# Identification of a crystal with the required Grüneisen parameter among crystals that contain rhodium

Sought is the crystal among 12 crystals that contain rhodium with a Grüneisen parameter of 2.40, within 0.04. The Grüneisen parameter is calculated one candidate at a time with PBEsol in VASP. The table below lists the shear modulus of every candidate, as obtained in earlier calculations.

```json
[
  {"candidate": "BeAl2Rh3 (P-3m1)", "shear modulus (GPa)": 119.5},
  {"candidate": "Al3Rh (P-6m2)", "shear modulus (GPa)": 33.3},
  {"candidate": "KRh2P2 (I4/mmm)", "shear modulus (GPa)": 38.1},
  {"candidate": "Sc4AgRh3 (Im-3m)", "shear modulus (GPa)": 34.7},
  {"candidate": "ZrRh3 (Cu3Au type)", "shear modulus (GPa)": 124.2},
  {"candidate": "LiMgRhSn (F-43m)", "shear modulus (GPa)": 47.6},
  {"candidate": "RhIr (P4/mmm)", "shear modulus (GPa)": 209.2},
  {"candidate": "Na2LiRh3O6 (C2/m)", "shear modulus (GPa)": 65.2},
  {"candidate": "TaCo2Rh (P4/mmm)", "shear modulus (GPa)": 153.1},
  {"candidate": "RhO2 (rutile)", "shear modulus (GPa)": 100.6},
  {"candidate": "RhSn (NiAs type)", "shear modulus (GPa)": 45.6},
  {"candidate": "YRh (CsCl type)", "shear modulus (GPa)": 37.3}
]
```

Earlier results for crystals that contain rhodium show that those with a higher shear modulus mostly have a larger Grüneisen parameter. This is used to guide the choice of candidates. For RhO2, the first candidate, the Grüneisen parameter comes out as 1.01. Since the value is too low, RhIr is calculated next for its higher shear modulus of 209.2 GPa. The result is 2.39. The search among the crystals ends here, since this one fulfils the condition.